Finding a crystal with a chosen Young's modulus among crystals of space group I-42m that contain selenium

The question is which of 10 crystals of space group I-42m that contain selenium has a Young's modulus of 68 GPa, within 1 GPa. The Young's modulus is calculated with r2SCAN in VASP, one candidate at a time.

Here are the mean nearest-neighbour distances of the candidates, taken from calculations done before:

\begin{tabular}{lr}
\hline
candidate & mean nearest-neighbour distance (Å) \\
\hline
Mg2InAgSe4 & 2.5877 \\
Al4SeCN2 & 1.9958 \\
NbCu3Se4 & 2.4130 \\
AlCd2AgSe4 & 2.4952 \\
Cu2HgSiSe4 & 2.3817 \\
Ca2InAgSe4 & 2.6760 \\
GaAgHg2Se4 & 2.5182 \\
ZrCdCu2Se4 & 2.4787 \\
Mg2AlCuSe4 & 2.4482 \\
TiCdCu2Se4 & 2.4490 \\
\hline
\end{tabular}

What helps in picking candidates is that, for crystals of space group I-42m that contain selenium, earlier results mostly pair a larger mean nearest-neighbour distance with a lower Young's modulus.

For Mg2AlCuSe4, the first one tried, the Young's modulus is 60 GPa. The result is below the target, so I moved to a crystal with a smaller mean nearest-neighbour distance, namely Cu2HgSiSe4 (2.3817 Å). That gives 68 GPa. So this crystal is the one, found after two runs.